Candidates from crystals of four elements for a given mean nearest-neighbour distance

Goal: among 13 crystals of four elements, find one with a mean nearest-neighbour distance of 2.71 Å (tolerance 0.01 Å). Each candidate is calculated separately in VASP at the r2SCAN+D3(BJ) level.

Candidates with their known mean atomic mass:

```
candidate    structure  mean atomic mass (u)
TaNbTe2S2         P3m1                    99
Sb4As2Te3Se         Cm                   110
Sn4Te3Se3S2       P3m1                    97
ZrHf2Te2Se4       P3m1                   113
Ga3In2As3N2       Imm2                    69
GaAsTeSe2          R3m                    86
TaAlSe2S2           Pm                    72
Ta2W2TeSe7          Pm                   117
Pt3MoTe2Se6       Pmm2                   118
Nb3WTeSe7         P3m1                    95
VMo3Se2S6           Pm                    57
NbRe3Se3S5        P3m1                    87
HfWTe2Se2        P-6m2                   129
```

Guide for the choice: in earlier results for crystals of four elements, mean atomic mass and mean nearest-neighbour distance mostly rise together. First candidate: NbRe3Se3S5, with a mean nearest-neighbour distance of 2.45 Å. The result is below target. Next comes Pt3MoTe2Se6, whose mean atomic mass is higher at 118 u, and it gives 2.56 Å. To bring the value up, HfWTe2Se2 is chosen (mean atomic mass 129 u, higher). Result: 2.71 Å. This crystal fits the target, and the search ends after three runs.